## Matching a required effective hole mass within a set of crystals of three elements

This record covers a search among 10 crystals of three elements for an effective hole mass of 0.654 mₑ within 0.100 mₑ. The effective hole mass of each candidate was calculated individually, using PBE in GPAW. The structures were not relaxed in these runs. They had been relaxed earlier with PBEsol.

The table below records the band gap of each candidate, as obtained in earlier calculations.

| candidate | structure | band gap (eV) |
|---|---|---|
| LiAlO2 | R-3m | 6.47 |
| YTaO4 | I-4m2 | 2.64 |
| Ag2SeBr6 | Fm-3m | 0.87 |
| Al3GaO6 | Cm | 3.92 |
| SnC2O6 | C222 | 2.26 |
| ZnBeSe2 | R3m | 2.35 |
| Ge3CO8 | C2 | 3.45 |
| Ga4InP5 | I-4 | 1.64 |
| AlInS3 | R3c | 1.66 |
| LuYO3 | P-3m1 | 4.13 |

The choice was guided by earlier results for crystals of three elements, among which a larger band gap mostly went with a larger effective hole mass.

Ga4InP5 was calculated first. Its effective hole mass came out at 0.205 mₑ. The value was below the target. SnC2O6 followed, with a larger band gap of 2.26 eV, and yielded 2.383 mₑ. The last two results, joined by a straight line, indicated a band gap of roughly 1.77 eV. The next candidate was AlInS3 (1.66 eV), giving 0.673 mₑ. The requirement was met, and no further crystals were examined.